**GaN (wurtzite): finding the strain along [0001] under uniaxial stress that gives the wanted density**

For GaN (wurtzite), which strain along [0001] under uniaxial stress gives a density of 6.12 g/cm³? A result within 0.01 g/cm³ counts. We find out with CHGNet 0.3.0+D3(BJ) in the chgnet package. Keep the available settings in mind. They are -3.6, -2.4, -1.2 and 0 %, and nothing in between.

We start at 0 %. The result is 6.06 g/cm³.

The last value was too low. Since stretching a crystal usually lowers its density, the right move is toward -2.4 %. The result there is 6.12 g/cm³. This is close enough to the target of 6.12 g/cm³, and we stop after two runs.